### Crystals of four elements: locating a crystal with a chosen band gap

We search 10 crystals of four elements for a band gap of 1.462 eV. The tolerance is 0.100 eV. Candidates are calculated one after the other with HSE06@PBE in GPAW 26.7.0. All geometries had been optimized with PBEsol before this work.

Below, each candidate appears with its known mean atomic mass.

| candidate | structure | mean atomic mass (u) |
|---|---|---|
| CsMo2BO8 | P-3m1 | 38.63 |
| Ba2CdHgS4 | Pmn2_1 | 89.49 |
| AlIn3Hg2Se8 | C2 | 100.31 |
| Ba2MgWO6 | Fm-3m | 57.88 |
| Sr3LaTa3O12 | R3m | 59.82 |
| Al3Ga3InAs7 | Cm | 66.38 |
| BaSrGa4Te8 | C2 | 108.90 |
| Rb2LaAgCl6 | Fm-3m | 63.04 |
| KNaSeO4 | P-3m1 | 29.29 |
| Zn3CdHgTe5 | Cm | 114.71 |

The choice follows a trend from earlier results for crystals of four elements: where the mean atomic mass is higher, the band gap is mostly smaller. A first calculation, for Ba2CdHgS4, gives 2.396 eV. Since the value is too high, we try AlIn3Hg2Se8. Its mean atomic mass of 100.31 u is higher. The result is 1.531 eV. It meets the target within the tolerance. The search ends after two runs.